Among 9 crystals that contain arsenic, one is sought with an effective hole mass of 0.26 mₑ, within 0.04 mₑ. Since each effective hole mass must be calculated with PBEsol in VASP, the candidates are taken one by one. For each candidate, the minimum direct gap has already been calculated. These values are collected in the following table.

| candidate | structure | minimum direct gap (eV) |
|---|---|---|
| BaZn2AsP | P3m1 | 0.472 |
| Al5GaAs6 | Cm | 1.407 |
| YAlAs2 | P3m1 | 1.335 |
| Al5In2Sb4AsP2 | Cm | 0.559 |
| Ga6AsN5 | P31m | 0.991 |
| Sn2As2O7 | P2_1/c | 2.145 |
| Al7Ga2As6P3 | Cm | 1.651 |
| Al3InAs4 | P-43m | 1.300 |
| NaAsNF | R3m | 2.130 |

Since earlier results for crystals that contain arsenic show that a larger minimum direct gap mostly comes with a larger effective hole mass, the candidates are chosen with this in mind. The search opens with Sn2As2O7. Its effective hole mass is 1.72 mₑ. Since the value lies above the target, BaZn2AsP follows, with its smaller minimum direct gap of 0.472 eV. It yields 0.17 mₑ. According to a straight line through the last two points, the target lies at a minimum direct gap of about 0.569 eV. The remaining candidate closest to this is Al5In2Sb4AsP2 (0.559 eV), giving 0.27 mₑ. This agrees with the target of 0.26 mₑ within the tolerance, which identifies the crystal sought after three runs.